Finding the strain along [0001] under uniaxial stress that gives BiSbTe2Se (R3m) a wanted uniaxial stress

At which strain along [0001] under uniaxial stress does the uniaxial stress of BiSbTe2Se (R3m) reach 0.19 GPa, within 0.06 GPa? This is answered with PET-MAD-S 1.6+D3(BJ) calculations in UPET. The calculations are limited to -2.4, -1.2, +1.2 and +2.4 %, and no other settings are possible.

A first calculation at −1.2 % gives −0.47 GPa. So far the result is too low. From physics we know that more stretching needs more tensile stress. Following that, the next run is at +1.2 %, which gives 0.21 GPa. Since this lies within the tolerance, the setting is accepted and the search ends. An interpolation of the runs gives about +1.13 % for exactly 0.19 GPa.